To find a crystal among 15 crystals of space group P-62m with a minimum direct gap of 7.50 eV to within 0.30 eV, sequential r2SCAN calculations were carried out in the unnamed code. For all candidates, the mean atomic mass was available beforehand and is listed below.

| candidate | mean atomic mass (u) |
|---|---|
| Li5AgTe3 | 58 |
| BaNaP | 64 |
| BaF2 | 58 |
| Mg6SeS5 | 32 |
| Rb5CuSe3 | 81 |
| SrF2 | 42 |
| Na5AgTe3 | 67 |
| CaF2 | 26 |
| Ba2H3Se6N | 64 |
| Ca6SeS5 | 40 |
| Ba2H3NO6 | 32 |
| BaCl2 | 69 |
| Sr2H3NO6 | 24 |
| Cd6SeS5 | 76 |
| Rb5AgTe3 | 102 |

Candidates were chosen according to earlier findings for crystals of space group P-62m, in which a higher mean atomic mass mostly accompanied a smaller minimum direct gap. The search started with BaF2 and obtained 7.09 eV. The value lay below the target, and the search moved to a lower mean atomic mass. The candidate SrF2, with a mean atomic mass of 42 u, gave 7.70 eV. The result met the target of 7.50 eV within the tolerance, and this crystal was taken as the one sought.